## Tuning the density of NbH2 (fluorite) by strain along [001] under uniaxial stress

At which strain along [001] under uniaxial stress does the density of NbH2 (fluorite) equal 6.865 g/cm³, within 0.005 g/cm³? PBEsol calculations in the unnamed code are used to answer this. Runs are available at -2.4, -1.2, 0, +1.2 and +2.4 % and at no intermediate or further settings.

At 0 %, the first calculation gives 6.836 g/cm³.

It is known that stretching a crystal usually lowers its density. With the current value too low, this points to -1.2 % as the next setting. The run gave 6.864 g/cm³.

Since this is close enough to 6.865 g/cm³, the search is complete.